Searching crystals of space group P2/m for a target maximum zone-centre phonon frequency without LO shift

Out of 15 crystals of space group P2/m, we want one whose maximum zone-centre phonon frequency without LO shift comes to 362 cm⁻¹, with a tolerance of 20 cm⁻¹. The maximum zone-centre phonon frequency without LO shift is computed with PET-OMat-S in UPET 0.3.1, one candidate after another.

From earlier calculations we already know the mean nearest-neighbour distance of every candidate. The values are collected here:

| candidate | mean nearest-neighbour distance (Å) |
|---|---|
| CrMoTe2C2 | 2.18 |
| HfNb2N3 | 2.21 |
| CoPdRu2Si8 | 2.38 |
| LaAlGaAu3 | 2.79 |
| Y2ScInN4 | 2.35 |
| Al5Ni2CuRu2 | 2.53 |
| WMoSO9 | 1.78 |
| InAgAu2Sn4 | 2.86 |
| YScIn2N4 | 2.33 |
| VCuBr2F | 2.36 |
| Pb4Te2SeS | 3.12 |
| Sc7GaN8 | 2.23 |
| CrMo3N4 | 2.12 |
| GaAlSb2 | 2.63 |
| Gd2Fe3Ru3Si4 | 2.49 |

Among crystals of space group P2/m, a larger mean nearest-neighbour distance mostly goes with a lower maximum zone-centre phonon frequency without LO shift, according to earlier results. That helps us decide which candidate to try.

The search begins with Al5Ni2CuRu2. Its maximum zone-centre phonon frequency without LO shift is 396 cm⁻¹. Since the result is too high, the next candidate should have a larger mean nearest-neighbour distance. We take GaAlSb2 (2.63 Å) and get 365 cm⁻¹. This is the one we were looking for, found after two runs.